Using PBE in the unnamed code, we searched for the biaxial strain in the (001) plane that brings the density of NiSi (Pnma) to 5.769 g/cm³, with a tolerance of 0.010 g/cm³. The set of settings we were able to run comprises -1, 0, +1 and +2 % and nothing else.

A first run at -1 % yielded 5.960 g/cm³. Since stretching a crystal usually lowers its density, and the value found so far was too high, the search shifted to +1 %, where the result was 5.828 g/cm³. From a linear estimate based on the last two runs we expected the target at about +1.9 %, so we ran at +2 %, the closest setting available, and obtained 5.766 g/cm³. That is close enough to the target of 5.769 g/cm³, and no further runs were needed.